This search concerns Sr2HfTiO6 (Amm2): which strain along [100] under uniaxial stress gives a volume per atom of 12.82 Å³, within 0.01 Å³? Each run is a PBEsol calculation in VASP. Only the settings -2.4, -1.2, 0, +1.2 and +2.4 % are available, so the search is limited to these values.

The search opens with a run at +2.4 %, which gives 13.09 Å³.

So far the result is too high. We know that stretching a crystal usually gives it more volume, so the next run uses 0 %. It gives 12.94 Å³.

A linear estimate based on the last two runs gives -1.9 %. Next is -2.4 %, the closest available setting, with a result of 12.82 Å³.

The result matches the target within the tolerance, so we stop here.